## Tuning the transverse speed of sound of ZnO (rock salt) by share of Zn replaced by Mg

Problem: for ZnO (rock salt), which share of Zn replaced by Mg brings the transverse speed of sound to 4.122 km/s within 0.100 km/s? Each trial is a PBE calculation in VASP 6.6.1. The search is restricted to 0, 25, 50, 75 and 100 %, since no other settings can be run.

The first run, at 100 %, gives 5.859 km/s. Too high already at the end setting: this leaves only the settings on one side. Trying 75 % next gives 4.899 km/s. A straight line through the last two runs reaches the target at about 55 %. The nearest available setting is 50 %, which gives 4.160 km/s. This is within the tolerance, and the search stops here, after three runs.

The table below collects each run in turn, from first to last.

| share replaced (%) | transverse speed of sound (km/s) |
|---|---|
| 100 | 5.859 |
| 75 | 4.899 |
| 50 | 4.160 |